# Choosing among crystals of space group Pm that contain nitrogen to match a set minimum optical phonon frequency

This page records a search among 10 crystals of space group Pm that contain nitrogen for a minimum optical phonon frequency of 147 cm⁻¹, with a tolerance of 4 cm⁻¹. Each candidate is calculated in turn with PET-MAD-S 1.6 in UPET.

Earlier calculations give the following bulk moduli for the candidates.

```
candidate      bulk modulus (GPa)
Li2SeC2SN2                  15.73
Al3Ga3As5N                  75.51
Al5Ga2InAs6N2               80.82
In8Sb3N5                    55.11
NbMo3C2N2                  292.95
Si3Ge2SnN8                 173.02
AlGa2AsN4                  150.22
ScAlGa2N4                  177.96
TiSi2Ge3N8                 193.45
Si4GeSnN8                  210.23
```

For crystals of space group Pm that contain nitrogen, previous results suggest that the minimum optical phonon frequency is usually higher when the bulk modulus is higher. This steers the search. The search begins with Si4GeSnN8, giving 85 cm⁻¹. The result is too low. Choosing a higher bulk modulus, we take NbMo3C2N2, whose bulk modulus is 292.95 GPa, and get 147 cm⁻¹. This is the crystal in question, found after two runs.